Strain along [001] under uniaxial stress needed for a given volume per atom in K2TaNbO6 (Cm)

At which strain along [001] under uniaxial stress does K2TaNbO6 (Cm) reach a volume per atom of 12.844 Å³, within 0.007 Å³? Runs with PBEsol in the unnamed plane-wave code answer this. The available settings are -1, 0, +1 and +2 %, and no others can be run.

The first calculation, at 0 %, returns 12.741 Å³. Current result: too low. Because stretching a crystal usually gives it more volume, +1 % is the setting to try next. The run gives 12.783 Å³. Straight-line estimate: +2.5 %. Next run at +2 %, the nearest available, returns 12.845 Å³. This is within tolerance of the target, so the search ends.